# On the choice of strain along [110] under uniaxial stress that gives BP (zinc blende) a desired uniaxial stress

We ask what strain along [110] under uniaxial stress brings the uniaxial stress of BP (zinc blende) to 3.8 GPa, allowing a deviation of 0.7 GPa. The answer is sought through calculations with optPBE-vdW in VASP 6.6.1. The search is confined to the settings -2, -1, +1 and +2 %, since these are the only ones at which a run can be made.

At +2 %, the starting point, the result is 7.0 GPa. It is known that more stretching needs more tensile stress. With the current value too high, this fixes the side on which the search must continue, and the run with −1 % returned −3.8 GPa. The last two runs, joined by a straight line, suggest that the target is reached at about +1.1 %. We therefore take +1 %, the nearest setting, and obtain 3.6 GPa. This lies within the tolerance, and the search ends here.